The question addressed here is which strain along [0001] under uniaxial stress gives ZnS (wurtzite) a mean nearest-neighbour distance of 2.3206 Å, to within 0.0010 Å. Runs are carried out with PBEsol in VASP 6.6.1. It should be borne in mind that the workflow permits runs at -3, -2, -1 and 0 % alone.

At -1 %, the starting point, the result is 2.3154 Å. The value so far is too low. Since stretching a crystal usually moves its atoms apart, the next setting lies on the side this indicates, and 0 % gives 2.3201 Å. That lies within tolerance of the target of 2.3206 Å, and the search stops after two runs.